Bulk modulus screening of crystals of space group P1

We search 13 crystals of space group P1 for a bulk modulus of 189 GPa within 6 GPa, running PET-MAD-S 1.6 in UPET on one candidate after another. Earlier calculations give the mean nearest-neighbour distance of each candidate, as listed below.

```
candidate,mean nearest-neighbour distance (Å)
Si10Ge5Pb,2.3835
Mg4Si3GeN8,1.8318
AlGa2In2As5,2.4934
ScGa4In3N8,1.9982
Cd2Cu4Si2Te7Se,2.5337
Si2Ge3SnN8,1.7879
Al2Ga3InAs4P2,2.4172
MgZn3Si4N8,1.8151
Ba2SeS3,2.5216
ZnBePb2As4,2.4088
Cd12TeSeS10,2.5581
Sc3Ga4InN8,1.9900
Sc4AlGa2BN8,1.8703
```

Within crystals of space group P1, a larger mean nearest-neighbour distance mostly means a lower bulk modulus, as earlier results show. This trend steers the selection.

The first calculation, for Sc4AlGa2BN8, returns a bulk modulus of 121 GPa. The value undershoots, so we select Si2Ge3SnN8, whose mean nearest-neighbour distance of 1.7879 Å is smaller. This gives 216 GPa. A straight line through the last two results puts the target at a mean nearest-neighbour distance of about 1.8113 Å. The closest remaining candidate is MgZn3Si4N8, at 1.8151 Å, and it gives 193 GPa. The result lies within the tolerance, so this is the crystal we look for, found after three runs.